This search looks for a band gap of 0.85 eV, within 0.07 eV, among 10 crystals of space group Pm. Each candidate is calculated in turn, using PBE in CP2K. Before these calculations, all structures had been relaxed with PBE+D3(BJ).

The mean atomic mass is already known for each candidate:

```
candidate	mean atomic mass (u)
W2SeS3	90.5
CrMoO6	30.5
ZrHfS6	57.8
WMoTe2Se2	115.5
ScVAs2Cl2	52.8
W2Sn2SeS7	75.7
Hf4SeS7	84.8
ZrHfP2Cl2	67.1
TaW3Te2Se6	121.8
ZrHf3Te3Se5	117.0
```

The choice follows a trend seen in earlier results for crystals of space group Pm. When the mean atomic mass is higher, the band gap is mostly smaller.

First we calculate ZrHfS6. The band gap is 1.03 eV. Too high. We pick a candidate with a higher mean atomic mass, ZrHfP2Cl2 (67.1 u). The result is 1.77 eV. ZrHfP2Cl2 goes the wrong way. The mean atomic mass alone does not decide the result. We continue. With the result too high, the next choice is WMoTe2Se2, which has a higher mean atomic mass (115.5 u). The calculation gives 0.00 eV. By a straight line through the last two points, the target lies at a mean atomic mass near 92.3 u. We pick W2SeS3, with 90.5 u. It gives 0.91 eV. This crystal meets the target of 0.85 eV. The search ends here.